PET-MAD-S 1.6+D3(BJ) calculations in UPET 0.3.1 are run one candidate at a time to find which of 10 crystals of space group R3m that contain selenium has an elastic constant C11 of 105.3 GPa, within 1.0 GPa.

For the candidates, earlier calculations provide the formation energy listed here.

```
candidate   formation energy (eV/atom)
Zn2Hg2SeS3                      -0.587
ZnPbTeSe                        -0.402
Zn4Te3Se                        -0.620
MgZn6Se7                        -0.939
Bi2TeSeS                        -0.431
MgHgTeSe                        -0.742
SbAsTe2Se                       -0.127
GaInSe2                         -0.651
Cd2TeSe                         -0.624
Zn2Cd2SeS3                      -0.885
```

In earlier results for crystals of space group R3m that contain selenium, crystals with a higher formation energy mostly show a lower elastic constant C11, and the candidates are chosen accordingly.

1. For the first candidate, Bi2TeSeS, the result is 80.7 GPa.
2. Since the result is too low, Zn2Cd2SeS3 is chosen for its lower formation energy (-0.885 eV/atom). It gives 96.1 GPa.
3. Too low. Next comes MgZn6Se7, whose formation energy is lower at -0.939 eV/atom, and it gives 105.0 GPa.

This meets the target: MgZn6Se7 gives 105.0 GPa, after three runs.